The band gap of crystals of space group P3m1 and the search for a set value

The search covers 11 crystals of space group P3m1. Target: a band gap of 1.618 eV, within 0.050 eV. Each run is one PBEsol calculation in FLEUR MaX-R8.1 for one candidate. Before these calculations, the structures had been relaxed with HSE06. Each candidate has a known mean atomic mass, as follows:

```
candidate   mean atomic mass (u)
Mg5HgSe2S4                    51
AgGaS2                        60
Zr2HfSiC4                     55
ZnCdPbSe3                    104
ZnHgPbSe3                    118
AlAgTe2                       98
GeSiC2                        31
AlInAs2                       73
LiAlTe2                       72
YBiO3                         69
SiC                           20
```

Among crystals of space group P3m1, earlier results link mean atomic mass and band gap: those with a higher mean atomic mass mostly have a smaller band gap. This helps us pick.

The search begins with ZnCdPbSe3, which gives 1.036 eV.

The result is below the target. Next: a crystal with a lower mean atomic mass, namely AlInAs2 (73 u). Result: 0.507 eV.

The result for AlInAs2 moved away from the target. This goes against the rule of thumb. So mean atomic mass is not all that counts. The search goes on. Since the result is too low, we choose a crystal with a lower mean atomic mass. This is GeSiC2, at 31 u. Its result is 1.595 eV.

So the search ends with this crystal, close enough to 1.618 eV.